Using UPET 0.3.1 with PET-OMat-S, we search for the share of Zn replaced by Cd at which the volume per atom of Zn2SeS (Pmn2_1) equals 21.76 Å³, allowing 0.30 Å³. Runs can be performed at 0, 25, 50, 75 and 100 %, but not at any intermediate setting.

The first calculation, at 25 %, yields 23.33 Å³. This is too high, and one run does not show which way to go, so we try 0 %, which gives 21.87 Å³. The result falls within the tolerance, and no further runs are needed.